For GaP (zinc blende) I look for the share of Ga replaced by Al that brings the volume per atom to 20.22 Å³, give or take 0.02 Å³, using PET-MAD-S 1.6 in UPET 0.3.1. My calculations are restricted to 0, 25, 50, 75 and 100 %, so the answer has to come from those runs.

Starting point: 25 %, giving 20.32 Å³. The value is above the target, but one point is not enough to know which way to go. At 50 % I get 20.40 Å³.

The last step went the wrong way. At 0 %, on the opposite side, I get 20.22 Å³. This is close enough to 20.22 Å³, and the search ends.